Question: which of 12 films that contain rhodium has a density of states near the Fermi level of 2.19 states/eV per atom, within 0.07 states/eV per atom? The density of states near the Fermi level is calculated with PBE in VASP 6.6.1, one candidate at a time. Earlier calculations give the mean nearest-neighbour distance of each candidate:

```
candidate       crystal structure                     film  mean nearest-neighbour distance (Å)
Pd2Rh(100)                   C2/m                   13.5 Å                               2.7061
Pd5Rh2(001)                     –  14 Å, Rh at the surface                               2.7307
Rh3Mo(0001)              P6_3/mmc                    4.4 Å                               2.5362
RhSi(010)                  P2_1/c                    9.2 Å                               2.3897
Pt2Rh3Re5(110)                  –  10 Å, Pt at the surface                               2.6260
CoRh3Si4(010)                   –   9 Å, Co at the surface                               2.3298
FeRh(110)               CsCl type                   17.0 Å                               2.5782
RhRu3(010)                   Pmmn                    4.3 Å                               2.5443
Nb2Rh3Ir3(111)                  –   9 Å, Rh at the surface                               2.6384
Rh3Ge2As(001)                   –  10 Å, As at the surface                               2.4750
AlRh(110)               CsCl type                    8.5 Å                               2.5550
Ni2Rh3(100)                  C2/m                    7.5 Å                               2.5379
```

Among films that contain rhodium, earlier results link the two properties. When the mean nearest-neighbour distance is larger, the density of states near the Fermi level is mostly higher. The choice follows this.

Rh3Mo(0001) is calculated first. It gives 1.39 states/eV per atom.

The result is below the target. So the next pick is Nb2Rh3Ir3(111), with a larger mean nearest-neighbour distance of 2.6384 Å. It gives 0.90 states/eV per atom.

The result for Nb2Rh3Ir3(111) moved away from the target. This goes against the rule of thumb. So the mean nearest-neighbour distance is not all that counts. The search goes on. Since the result is too low, the next candidate has a larger mean nearest-neighbour distance. This is Pd5Rh2(001), with 2.7307 Å. Its result: 2.20 states/eV per atom.

This crystal matches the target 2.19 states/eV per atom. The search stops after three runs.